Which of 15 crystals of space group Pm has a Debye temperature of 411 K, within 10 K? The Debye temperature is calculated with r2SCAN in the unnamed plane-wave code, one candidate at a time.

For each candidate, the volume per atom from earlier calculations is given in the table.

\begin{tabular}{lr}
\hline
candidate & volume per atom (Å³) \\
\hline
Al2In2SbAs3 & 27.12 \\
NiPt3Si4 & 14.30 \\
Al3GaP4 & 20.50 \\
Al4As3P & 22.28 \\
Si7Ge & 20.43 \\
BaNa4SrCd2Sb4 & 30.51 \\
Mg2ZnCdO4 & 12.84 \\
Al2GaInP4 & 21.69 \\
GaInAsP & 24.14 \\
AlIn3N4 & 14.15 \\
GdY3Sc4O12 & 12.32 \\
Al4SbAsP2 & 23.19 \\
Al2In2BiAs3 & 27.72 \\
Pd3PtSi4 & 14.85 \\
Li6AsPO8 & 9.96 \\
\hline
\end{tabular}

Earlier results for crystals of space group Pm show that those with a larger volume per atom mostly have a lower Debye temperature. This trend guides the choice of candidates.

For the first candidate, Pd3PtSi4, the Debye temperature comes out as 394 K. Being below the target, this calls for a smaller volume per atom. NiPt3Si4, at 14.30 Å³, gives 378 K. The result for NiPt3Si4 moved away from the target, against the rule of thumb, so the volume per atom is not all that counts. The search continues. Being below the target, this calls for a smaller volume per atom. Mg2ZnCdO4, at 12.84 Å³, gives 406 K. The target of 411 K is met by Mg2ZnCdO4, with 406 K. The search took three runs.